The question was which of 9 crystals of three elements had a Debye temperature of 286.44 K, within 10.00 K. We calculated the Debye temperature one candidate at a time, with PBEsol in the unnamed plane-wave code.

The mean atomic mass did not need calculating. It was known for all candidates, as follows.

```json
[
  {"candidate": "Sc3AlN4 (R-3m)", "mean atomic mass (u)": 27.2},
  {"candidate": "NbSiC2 (R3m)", "mean atomic mass (u)": 36.3},
  {"candidate": "YAgSn (P-62m)", "mean atomic mass (u)": 105.2},
  {"candidate": "PNO (I2_12_12_1)", "mean atomic mass (u)": 20.3},
  {"candidate": "TiWN (P4/nmm)", "mean atomic mass (u)": 81.9},
  {"candidate": "Ni3CuSn2 (P6/mmm)", "mean atomic mass (u)": 79.5},
  {"candidate": "Y3In2N5 (Immm)", "mean atomic mass (u)": 56.6},
  {"candidate": "Zr3HfN4 (Cmmm)", "mean atomic mass (u)": 63.5},
  {"candidate": "Sr2NF (Fd-3m)", "mean atomic mass (u)": 52.1}
]
```

For crystals of three elements, earlier data linked mean atomic mass and Debye temperature. A higher mean atomic mass mostly came with a lower Debye temperature. That guided which candidate we tried. First came NbSiC2. Its Debye temperature was 576.86 K. The result was above the target. We chose Ni3CuSn2, whose mean atomic mass was higher at 79.5 u. It gave 330.28 K. A linear estimate placed the target at a mean atomic mass of about 87.2 u. Among the remaining crystals, TiWN was closest at 81.9 u. It came out at 444.39 K. TiWN did not follow the rule. Its result moved away from the target. Mean atomic mass alone did not decide the outcome. We continued. Since the result is too high, the next choice is YAgSn, with a higher mean atomic mass of 105.2 u. The calculation gives 284.47 K. This crystal met the target of 286.44 K. The search ended.